Adjusting pressure to reach a target lattice parameter b in HfTiMo2O8 (P2/m)

For HfTiMo2O8 (P2/m), the pressure is varied until the lattice parameter b comes to 3.1121 Å within 0.0010 Å, with each run calculated by PBEsol in the unnamed plane-wave code. For now, the runs are limited to the settings 0, 2.5, 5 and 7.5 GPa.

At 0 GPa, the first result is 3.1207 Å. Our value at this stage is too high, and pressure usually shortens the lattice parameters. The next setting is therefore 2.5 GPa, with a result of 3.1146 Å. Since the value moved the right way but fell short, 5 GPa is tried next, with a result of 3.1086 Å. Neither 2.5 GPa nor 5 GPa is close enough, although these neighbouring settings give results on either side of 3.1121 Å. Of the two, 2.5 GPa is closer, at 3.1146 Å. A linear estimate between them reaches the target at roughly 3.5 GPa.